Here the biaxial strain in the (001) plane is varied until the mean nearest-neighbour distance of W4Se7S (Cm) lies within 0.001 Å of 2.473 Å. Every run uses PET-OMAD-S+D3(BJ) and the program UPET 0.3.1. We are restricted to the settings -3, -2, -1 and 0 %, since runs are possible at these and at no others.

We begin at 0 % and obtain 2.479 Å. It is known that stretching a crystal usually moves its atoms apart. With the present result too high, that points us towards -1 %, and the calculation there gives 2.475 Å.

The direction was correct but the distance too small, so -3 % comes next, giving 2.463 Å. The target lies between the results at -3 % and -1 %, so the next run is at -2 %, between the two. It gives 2.469 Å. The target of 2.473 Å lies between the results for -2 % and -1 %, which are neighbouring settings, but neither result is within the tolerance. The closer of the two is -1 %, with 2.475 Å. A straight line between the two results reaches the target at about -1.3 %.